The aim is to find the share of Mg replaced by Zn at which the density of Mg3As2P4 (P-43m) reaches 4.366 g/cm³, to within 0.070 g/cm³. Calculations with PET-MAD-S 1.6 in UPET 0.3.1 are used for this. Calculations are restricted to 0, 33.3, 66.7 and 100 %, with no values in between.

The first run, at 66.7 %, gives 3.840 g/cm³. This lies below the target, and one point gives no direction. A second run at 100 % returns 4.360 g/cm³. That is close enough to 4.366 g/cm³, and the search finishes here.